This section seeks the strain along [110] under uniaxial stress at which MgSiP2 (I-42d) attains a mean nearest-neighbour distance of 2.3216 Å, to within 0.0005 Å, using r2SCAN as implemented in the unnamed code. Calculations are available only at -2, -1, 0, +1 and +2 %, so the answer can be given only in terms of these settings.

At -2 %, the initial run produces 2.3172 Å. The present value is too low. Given that stretching a crystal usually moves its atoms apart, the appropriate step is towards 0 %, and the run at that setting returned 2.3260 Å. A linear estimate based on the last two runs puts the target near -1.0 %. Since the closest setting available is -1 %, the run is made there, with a result of 2.3215 Å. Since this agrees with the target of 2.3216 Å within the tolerance, no further runs are needed.